The target is a static permittivity of 3.9, within 0.3, among 9 crystals of space group F-43m that contain oxygen. Each candidate is calculated in turn with PBEsol, using the unnamed code. The table lists the band gap for each candidate, known from earlier calculations.

```
candidate  band gap (eV)
HfSnO4               3.8
HfTiO4               4.1
MgZnIn4O8            1.6
Mg4SiSnO8            3.1
TiSiO4               4.1
HfGeO4               4.6
Mg4TiSiO8            4.7
Na4WMoO8             4.5
Zn4SiSnO8            1.3
```

Among crystals of space group F-43m that contain oxygen, a larger band gap has mostly gone with a lower static permittivity in earlier results, and the search uses this to choose.

The search opens with TiSiO4, whose static permittivity comes out as 4.9. Since the result exceeds the target, HfGeO4 follows, its band gap being larger at 4.6 eV. The result is 4.1. The search ends here, since this crystal meets the target of 3.9.